We want the band gap of BiSbTe3 (single layer) to come to 0.604 eV, give or take 0.020 eV, and we look for the biaxial strain in its plane that does this. Each run is an r2SCAN calculation in GPAW. Our choice is restricted to 0, +1.5, +3 and +4.5 %, because these are the only settings at which a run can be done.

Our first calculation is at 0 %. It gives 0.986 eV. The first run used a setting at one end of the range, and its value came out too high. That leaves only settings on one side, so the next run uses +1.5 %, which gives 0.846 eV.

Drawing a straight line through the last two points, we expect the target at about +4.1 %. At +4.5 %, the nearest setting we can use, the result is 0.591 eV. With this, we are within the tolerance of the target, and no further runs are needed.